A worked example: screening crystals of space group Cc by minimum direct gap

Among 12 crystals of space group Cc, we look for one whose minimum direct gap comes to 4.4 eV, allowing 0.1 eV either way. We calculate the minimum direct gap with r2SCAN+rVV10 in VASP 6.6.1, one crystal at a time. These calculations did not relax the structures themselves. The structures had already been relaxed with PBE.

To guide the search, we can use the mean atomic mass, which is known for all candidates. Here it is:

```json
[
  {"candidate": "NaHgAsS3", "mean atomic mass (u)": 65.8},
  {"candidate": "GaCuSeS", "mean atomic mass (u)": 61.1},
  {"candidate": "SnSiO4", "mean atomic mass (u)": 35.1},
  {"candidate": "AlGaO3", "mean atomic mass (u)": 28.9},
  {"candidate": "AgHgAsS3", "mean atomic mass (u)": 79.9},
  {"candidate": "YMg2PO6", "mean atomic mass (u)": 26.4},
  {"candidate": "GeSnO4", "mean atomic mass (u)": 42.6},
  {"candidate": "YMg2NbO6", "mean atomic mass (u)": 32.6},
  {"candidate": "ScAlO3", "mean atomic mass (u)": 24.0},
  {"candidate": "Mg2VInO6", "mean atomic mass (u)": 31.0},
  {"candidate": "SnCO4", "mean atomic mass (u)": 32.5},
  {"candidate": "SiGeN2O", "mean atomic mass (u)": 28.9}
]
```

Earlier results for crystals of space group Cc show that those with a higher mean atomic mass mostly have a smaller minimum direct gap. We can use this to guide our choice among the candidates.

Our first choice is AlGaO3, and the calculation gives 3.6 eV. Too low. So the next pick has a lower mean atomic mass. ScAlO3, with 24.0 u, gives 4.4 eV. This matches the target of 4.4 eV, so this crystal is the one we were looking for. The search took two runs.